Search among crystals of three elements for a crystal with a set effective electron mass

Among 11 crystals of three elements, a crystal with an effective electron mass of 0.745 mₑ, within 0.020 mₑ, is sought. Candidates are calculated one after the other with GLLB-SC in GPAW. Relaxation of the crystal structures was carried out earlier with PBEsol. Values of minimum direct gap from earlier calculations are given below for each candidate.

```
candidate         minimum direct gap (eV)
SiSnS4 (I-4)                          3.9
ZnHgS2 (P-4m2)                        1.5
Zn3Se2S (P3m1)                        2.5
GeSn3O8 (P2/m)                        2.9
NbInC2 (P6_3mc)                       1.8
Al2GaSb3 (I-4m2)                      1.3
CaMg3H8 (Immm)                        6.4
Mg3ZnF8 (Pmmm)                        9.7
MgAl2O4 (spinel)                      9.0
Sr3GeTe (P3m1)                        1.6
SiGe5N8 (F-43m)                       3.8
```

For crystals of three elements, it is known from earlier results that a larger minimum direct gap mostly goes with a larger effective electron mass. Candidates are chosen with this in mind.

A first calculation was made for NbInC2, giving 0.472 mₑ. Since the result was too low, CaMg3H8 was chosen next for its larger minimum direct gap of 6.4 eV. A value of 0.690 mₑ was obtained. To bring the result up, a candidate with a larger minimum direct gap is needed. The next calculation is for MgAl2O4, with a minimum direct gap of 9.0 eV, and gives 0.433 mₑ. The result for MgAl2O4 moved away from the target, against the rule of thumb, so the minimum direct gap is evidently not all that counts. The search was continued. To bring the result up, a candidate with a larger minimum direct gap is needed. The next calculation is for Mg3ZnF8, with a minimum direct gap of 9.7 eV, and gives 0.737 mₑ. The result matches the target, 0.745 mₑ, and this crystal is accepted. The search is completed after four runs.